### Solving for pressure at a prescribed density of GaInN2 (P6_3mc)

For GaInN2 (P6_3mc), which pressure gives a density of 7.30 g/cm³ within 0.02 g/cm³? Calculations with PBEsol in Quantum ESPRESSO decide. Runs can be made only at 0, 2, 4, 6 and 8 GPa.

Run 1 (0 GPa): 7.04 g/cm³. The value is too low. Given that pressure raises the density, the appropriate next setting is 4 GPa. The run with 4 GPa gives 7.22 g/cm³. Estimate (straight line, last two runs): 5.8 GPa. Available setting closest to it: 6 GPa, with 7.30 g/cm³. This is close enough to the target, and the search ends here after three runs.